Task: find the share of Sb replaced by As at which the transverse speed of sound of GaSb (zinc blende) reaches 2.825 km/s, within 0.020 km/s. We answer this with PBE calculations in VASP 6.6.1. You can run the calculation at 0, 25, 50, 75 and 100 %, but at no other setting.

Run 1 is at 25 %. We get 2.428 km/s.

Too low. With only one run, the direction is unknown. So we try 50 % next and get 2.498 km/s.

We keep going in the same direction. At 75 % we get 2.616 km/s.

The last step went the right way, but not far enough. We go further, to 100 %. This gives 2.813 km/s.

This is close enough to 2.825 km/s. We stop after four runs.